**The volume per atom of BaCaTi2O6 (P4/mmm) as a function of biaxial strain in the (110) plane**

For BaCaTi2O6 (P4/mmm), the task is to locate the biaxial strain in the (110) plane that gives a volume per atom of 12.609 Å³, with a tolerance of 0.040 Å³. The runs are done with PBE in VASP. Runs exist for 0, +1.5, +3 and +4.5 % and for no other settings, so the question has to be answered on this grid.

A first calculation at +4.5 % yields 13.156 Å³.

As stretching a crystal usually gives it more volume, and the present value is too high, the search moves towards +3 %. With this setting we obtain 12.887 Å³.

A linear estimate based on the last two runs places the target at roughly +1.4 %. At +1.5 %, the closest setting we can use, the result is 12.623 Å³.

This result is close enough to the target of 12.609 Å³, and the search stops after three runs.